**Matching a target effective hole mass in SrGeO3 (R32) by varying the pressure**

The question here is at which pressure the effective hole mass of SrGeO3 (R32) reaches 2.03 mₑ, within 0.01 mₑ. We answer it with LDA calculations in SIESTA 5.4.2. The crystal structures used here had been relaxed beforehand with PBE. The available settings for this search are 5, 10, 15 and 20 GPa, so the answer has to be taken from these alone.

Starting at 20 GPa, we obtain 1.98 mₑ. The starting setting was at one end of the range, and the value it produced is too low. This leaves only settings on one side to try. We therefore continue with 15 GPa, which yields 2.03 mₑ. This is within the tolerance of the target, so the search ends here.